I search 12 crystals of three elements for a minimum direct gap of 2.286 eV, within 0.200 eV, calculating each candidate in turn with G0W0@PBE in VASP 6.6.1. Before these calculations, I relaxed the crystal structures with r2SCAN. For every candidate, the mean atomic mass is known in advance and given below.

| candidate | mean atomic mass (u) |
|---|---|
| InBN2 (P3m1) | 38.41 |
| NaClO4 (F-43m) | 20.41 |
| ScSbO3 (R-3) | 42.94 |
| HfSnO4 (P4/mmm) | 60.20 |
| Al2SbAs (R3m) | 62.66 |
| Ga4As3P (Amm2) | 66.83 |
| NaAuBr2 (R-3m) | 94.94 |
| MgSnS3 (Cm) | 47.84 |
| InTlSe2 (I4/mcm) | 119.29 |
| TiSiC2 (P6_3mc) | 24.99 |
| AlGa3O6 (R3) | 33.21 |
| MgZrO3 (P4mm) | 32.71 |

For crystals of three elements, earlier results link a higher mean atomic mass to a lower value of minimum direct gap in most cases. I pick candidates with this in mind.

The search begins with AlGa3O6. Its minimum direct gap is 5.602 eV. The result is above the target. Next is NaAuBr2, with a higher mean atomic mass of 94.94 u, which gives 2.173 eV. The result lies within the tolerance, so this crystal is the one sought.